Selecting a crystal from crystals of three elements by its effective hole mass

The effective hole mass of 12 crystals of three elements is to be calculated with SCAN in VASP, one candidate at a time, until one meets 2.44 mₑ within 0.08 mₑ. The calculations start from structures that had already been relaxed with PBEsol. For each candidate, the band gap has already been calculated, and these values are collected in the following table.

| candidate | structure | band gap (eV) |
|---|---|---|
| ScTaO4 | I4_1md | 3.657 |
| Si5SnC6 | P3m1 | 0.988 |
| YBO3 | cubic perovskite | 3.376 |
| CsKCl2 | Cmcm | 5.223 |
| SiSn3O8 | Pmm2 | 1.891 |
| Al6PN5 | Cm | 1.128 |
| ScBN2 | P3m1 | 2.295 |
| SiGeO4 | P6_3 | 4.972 |
| BaPbCl6 | R-3m | 0.680 |
| Li6AsN | P-6m2 | 0.662 |
| AlGa5P6 | P31m | 1.758 |
| Mg2TiO4 | P-3m1 | 4.901 |

Earlier results for crystals of three elements show that those with a larger band gap mostly have a larger effective hole mass, and this guided the choice of candidates.

Starting with BaPbCl6, the calculated effective hole mass is 1.59 mₑ. With the result too low, the search moves to ScBN2, whose band gap of 2.295 eV is larger, and obtains 1.03 mₑ. Against the rule of thumb, the step to ScBN2 moved the result away from the target. The band gap is therefore not all that matters, and we carry on. With the result too low, the search moves to CsKCl2, whose band gap of 5.223 eV is larger, and obtains 2.44 mₑ. The search thus ends with this crystal as the one that was sought.